### Screening crystals of space group Ama2 for a target volume per atom

Using UPET 0.3.1 with PET-OMAD-S, candidates from 15 crystals of space group Ama2 are calculated one by one until one has a volume per atom of 20.825 Å³ within 0.700 Å³. Already known for every candidate is its mean atomic mass, given here.

| candidate | mean atomic mass (u) |
|---|---|
| SiC | 20.05 |
| Ta2PtW | 185.20 |
| Zn2SnPbSb2As2 | 106.25 |
| Al2CdTe2Se2 | 82.79 |
| Cd2SiSnAs4 | 83.91 |
| ZnAl2Se4 | 62.18 |
| Ga2HgS4 | 66.90 |
| ZnCuAgSnTe4 | 108.24 |
| InAgS2 | 71.70 |
| Li2HgSiSe4 | 69.80 |
| Si2GeC | 35.20 |
| TaNbC2 | 74.47 |
| ZnGeAs2 | 71.96 |
| SiGe | 50.36 |
| GaInAg2Te4 | 113.84 |

Earlier results for crystals of space group Ama2 show that those with a higher mean atomic mass mostly have a larger volume per atom. This guides the choice.

The first candidate is Ga2HgS4, and its volume per atom comes out as 22.355 Å³. Above target, so the search moves to a lower mean atomic mass: SiGe at 50.36 u gives 21.243 Å³. The search ends here, after two runs: this crystal meets the target, 20.825 Å³.